**Finding the share of Bi replaced by As that gives Mg3Bi2 (C2/m) a target band gap**

Which share of Bi replaced by As brings the band gap of Mg3Bi2 (C2/m) to 0.860 eV within 0.040 eV? PBEsol runs in GPAW 26.7.0 decide it. Only 0, 50, 75 and 100 % are available as settings.

Beginning at 0 %: 0.000 eV. Too low at the first run, which used the outermost setting. The next run therefore uses 75 % and gives 0.403 eV. Right direction, not far enough. Next 100 %: 0.846 eV. This is within tolerance, and the search ends after three runs.

The table lists each run in sequence.

```
share replaced (%)  band gap (eV)
0                           0.000
75                          0.403
100                         0.846
```